# Searching crystals that contain selenium for a wanted density

This entry records a search among 11 crystals that contain selenium for a density of 5.245 g/cm³, within 0.060 g/cm³. I run PET-OMat-S in UPET 0.3.1 for one candidate at a time.

The mean atomic mass is already known for every candidate and is listed below.

| candidate | structure | mean atomic mass (u) |
|---|---|---|
| Cd4TeSe2S | P3m1 | 96 |
| Sn5Te4Se | R-3m | 118 |
| MgHg3Te2Se2 | P3m1 | 130 |
| Ge4PbTe3Se2 | I4mm | 104 |
| ScInGeSe4 | I-4m2 | 78 |
| Cd5TeSeS3 | R3m | 86 |
| Sn3PbSe8 | Cmmm | 100 |
| HgSn2Te2Se | P3m1 | 129 |
| VAl4HgSe8 | F-43m | 71 |
| MgCdTeSe | I2_12_12_1 | 86 |
| CrAgSe2 | R-3m | 79 |

For crystals that contain selenium, earlier results suggest that the density is mostly higher when the mean atomic mass is higher. I pick the next candidate with this in mind.

Starting with Cd5TeSeS3, I obtain a density of 4.993 g/cm³.

To bring the value up I go to a higher mean atomic mass: Cd4TeSe2S at 96 u gives 5.229 g/cm³.

The result is close enough to 5.245 g/cm³, which makes this the crystal I was after.